Which of these 12 crystals that contain zinc reaches a mean nearest-neighbour distance of 2.78 Å? A miss of up to 0.03 Å is allowed. We compute the mean nearest-neighbour distance of one candidate after another, using LAK in VASP 6.6.1.

For each candidate we already have the mean atomic mass:

<table>
<tr><th>candidate</th><th>mean atomic mass (u)</th></tr>
<tr><td>Zn3HgSe2S2 (P3m1)</td><td>77.3</td></tr>
<tr><td>Zn4SiSnO8 (F-43m)</td><td>38.3</td></tr>
<tr><td>MgZnO2 (P3m1)</td><td>30.4</td></tr>
<tr><td>ZnPbS2 (R-3m)</td><td>84.2</td></tr>
<tr><td>BaZnAsF (P4/nmm)</td><td>74.2</td></tr>
<tr><td>ZnGeN2 (P3m1)</td><td>41.5</td></tr>
<tr><td>MgZnGe2As4 (I-4)</td><td>66.8</td></tr>
<tr><td>MgZnO2 (R3m)</td><td>30.4</td></tr>
<tr><td>ZnSnN2 (Pna2_1)</td><td>53.0</td></tr>
<tr><td>TiZnNi2 (Heusler)</td><td>57.7</td></tr>
<tr><td>NaZnAs (half-Heusler)</td><td>54.4</td></tr>
<tr><td>ZnPt3 (Cu3Au type)</td><td>162.7</td></tr>
</table>

Among crystals that contain zinc, a higher mean atomic mass mostly goes with a larger mean nearest-neighbour distance. We use this to choose the next candidate. Zn4SiSnO8 comes first. Its mean nearest-neighbour distance is 1.89 Å. The value falls short. We choose ZnPt3 next, since its mean atomic mass, 162.7 u, is higher. It gives 2.79 Å. This is the crystal we were looking for.